Here is the question. Which of these 11 crystals of space group P3m1 has a bulk modulus of 120 GPa, within 3 GPa? We calculate the bulk modulus one candidate at a time, with PET-OMat-S+D3(BJ) in UPET 0.3.1.

From earlier calculations, we already know the mean nearest-neighbour distance of each candidate. Here they are.

```
candidate     mean nearest-neighbour distance (Å)
Al3Ga5S8                                   2.3323
HfGeSn3Se5S5                               2.6075
Al2GaP2N                                   2.1521
MgSnN2                                     2.0533
GaIn3Te2S2                                 2.6538
Al3Ga5Te8                                  2.5776
Mg3TeSeS                                   2.5504
Be2PI                                      2.1775
Mg3HgSeS3                                  2.4686
Al3Ga5Se8                                  2.4676
In2TeS                                     2.7018
```

We can lean on earlier results for crystals of space group P3m1. In those, the bulk modulus is mostly lower where the mean nearest-neighbour distance is larger. So we pick candidates with that in mind. Take Be2PI first. It gives 42 GPa. That is too low. So we want a crystal whose mean nearest-neighbour distance is smaller. We take MgSnN2, with a mean nearest-neighbour distance of 2.0533 Å. It gives 120 GPa. This is close enough to 120 GPa. So this crystal is the one we wanted.